**Volume per atom of LaZnAg (P-6m2) as a function of strain along [11-20] under uniaxial stress**

PBE calculations in GPAW locate the strain along [11-20] under uniaxial stress that gives LaZnAg (P-6m2) a volume per atom of 24.00 Å³, within 0.01 Å³. The setup permits calculations at -1, 0, +1 and +2 % and at no other settings.

The search begins at 0 %, which gives 23.92 Å³.

The current result is too low, and stretching a crystal usually gives it more volume. The search therefore tries +2 % next and obtains 24.00 Å³.

This is close enough to 24.00 Å³ to meet the tolerance, so no further runs follow.